Strain along a shortest lattice vector under uniaxial stress required for a given band gap of VReS4 (single layer)

This entry determines the strain along a shortest lattice vector under uniaxial stress at which the band gap of VReS4 (single layer) reaches 0.87 eV, within 0.02 eV, using optB88-vdW calculations in CP2K 2026.2. The data cover the settings 0, +1.5, +3 and +4.5 % and no others.

A first calculation at 0 % returns 1.08 eV.

Too high a value at the very first setting, which lies at one end of the range, leaves settings on one side only. Of these, +1.5 % is tried next and gives 0.97 eV.

On a straight line through the previous two results the target falls at about +2.9 %. Running at +3 %, the nearest setting, gives 0.86 eV.

The search is complete after three runs, since the result lies within the tolerance.